Here is the question. At which share of S replaced by Te does the effective electron mass of Mg2ZnHgS4 (I-42m) reach 0.112 mₑ, within 0.004 mₑ? We answer it with PBEsol calculations in the unnamed plane-wave code. There are runs at 0, 25, 50, 75 and 100 %. Those are the only settings we can use.

First try: 25 %. That gives 0.157 mₑ.

We are above the target. To learn which way to move, we run at 50 %. The result is 0.131 mₑ.

The last two runs define a straight line. That line reaches the target around 68 %. So we go to 75 %, which gives 0.114 mₑ.

This is close enough to 0.112 mₑ. We are done, after three runs.

Every run described above is in the next table. The rows follow the order of the runs.

| share replaced (%) | electron mass (mₑ) |
|---|---|
| 25 | 0.157 |
| 50 | 0.131 |
| 75 | 0.114 |